The task is to find the thickness of a film with (111) faces at which LiZn (Fd-3m) has a mean nearest-neighbour distance of 2.6296 Å, to within 0.0030 Å, using calculations with PBE in VASP. The set of possible settings is fixed: runs can be made at 3.6, 7.1, 10.7 and 14.2 Å, but not at any other value.

As a starting point we take 7.1 Å, and the result is 2.5762 Å. The result falls short of the target. To find out which way to move, we need a second run, at 14.2 Å, and this one gives 2.6282 Å. That is close enough to the target of 2.6296 Å, and the search stops after two runs.